**Which of the crystals that contain silicon has the wanted density**

The target is a density of 3.37 g/cm³, within 0.04 g/cm³. There are 12 crystals that contain silicon to choose from. Each is calculated in turn with MEAM in LAMMPS. The candidates and their known mean atomic masses are listed below.

| candidate | structure | mean atomic mass (u) |
|---|---|---|
| Si5C3 | Pm | 22.1 |
| Si7C5 | P3m1 | 21.4 |
| Si5C3 | P3m1 | 22.1 |
| Si5C | I-4m2 | 25.4 |
| Si4C | C2/m | 24.9 |
| SiC | Pmm2 | 20.0 |
| Si2C3 | I-4m2 | 18.4 |
| SiC | Iba2 | 20.0 |
| Si7C | P-4m2 | 26.1 |
| Si11C | Cm | 26.7 |
| Si7C | R3 | 26.1 |
| Si3C | P3m1 | 24.1 |

We choose candidates using a trend in earlier results for crystals that contain silicon. In these, the density is mostly lower when the mean atomic mass is higher.

The first candidate is Si4C. Its density comes out at 2.60 g/cm³. The value falls short of the target. Si2C3, whose mean atomic mass is lower at 18.4 u, is calculated next. It gives 3.38 g/cm³. The result is close enough to the target of 3.37 g/cm³. This crystal is the answer, found after two runs.